This search goes through 10 crystals of space group C2/m to find one with a maximum zone-centre phonon frequency without LO shift of 763.6 cm⁻¹, within 20.0 cm⁻¹. The maximum zone-centre phonon frequency without LO shift is calculated for one candidate at a time, using SevenNet-0+D3(BJ) in SevenNet 0.13.0. Earlier calculations give the volume per atom for each candidate:

```
candidate	volume per atom (Å³)
HfSiSn2O8	11.17
Sn3Se2S4	23.65
La4GaAgO8	14.73
La2ScAlO6	12.05
LuAlSi2O7	10.84
BiSbTeSe2	28.94
ScInO3	12.79
Zr2Cd2P3Cl3	21.65
Sc3AlIn2N6	11.19
Sn2Se3S	24.23
```

To choose among the candidates, we lean on earlier results for crystals of space group C2/m. In those, a larger volume per atom mostly came with a lower maximum zone-centre phonon frequency without LO shift.

We start with La4GaAgO8, which gives 611.4 cm⁻¹. Since that falls short, we go for a smaller volume per atom. HfSiSn2O8, with a volume per atom of 11.17 Å³, gives 776.1 cm⁻¹. The result falls inside the tolerance, so this crystal is the one we were after.